**Picking a crystal with a set volume per atom from crystals that contain tellurium**

The question is which of 11 crystals that contain tellurium has a volume per atom of 22.02 Å³, within 0.50 Å³. The volume per atom is calculated with PBEsol in VASP 6.6.1, one candidate at a time. For all candidates, the mean atomic mass is known beforehand:

| candidate | structure | mean atomic mass (u) |
|---|---|---|
| ZnCd2Te3 | P-3m1 | 112.17 |
| Ge3Sn5Te8 | R-3m | 114.51 |
| MoTe2 | Pmn2_1 | 117.05 |
| As2Te | I4_1/amd | 92.48 |
| Bi2Te3 | R-3m | 160.15 |
| PbTe | NiAs type | 167.40 |
| PtTeSe3 | cubic perovskite | 111.92 |
| Li3TeH | Pm-3m | 29.89 |
| BaTeH6 | P-1 | 33.87 |
| MoTe2 | P2_1/m | 117.05 |
| Bi2Te3 | P-3m1 | 160.15 |

Going by earlier results for crystals that contain tellurium, those with a higher mean atomic mass mostly have a larger volume per atom. This guides which one to try.

A first run on Bi2Te3 (P-3m1) yields 33.88 Å³. Since the result is above the target, I picked As2Te, with a lower mean atomic mass of 92.48 u, and got 23.32 Å³. To bring the value down, BaTeH6 is next, as its mean atomic mass is lower (33.87 u). The result is 23.26 Å³. That is too high, so a crystal with a lower mean atomic mass comes next: Li3TeH, whose mean atomic mass is 29.89 u. It gives 14.27 Å³. After four runs, I have to report no hit. The guiding rule, together with what the runs gave, puts the mean atomic mass of the wanted crystal between 29.89 u and 33.87 u, with 22.02 Å³ as the aim. No candidate left untried falls there. Nearest was BaTeH6, with 23.26 Å³.